The density of KLaSn2O6 (P4/mmm) is calculated at several values of pressure with r2SCAN in VASP 6.6.1, until it reaches 6.659 g/cm³ to within 0.020 g/cm³. Calculations are available only at 0, 2.5, 5, 7.5 and 10 GPa.

At 0 GPa, the first calculation gives 6.325 g/cm³. At this stage the result is too low. It is known that pressure raises the density, so the search moved to 5 GPa, which gave 6.504 g/cm³. A linear estimate from the last two runs puts the target at roughly 9.3 GPa. The closest setting available is 10 GPa, and it gives 6.666 g/cm³. That is close enough to the target of 6.659 g/cm³, and the search stops after three runs.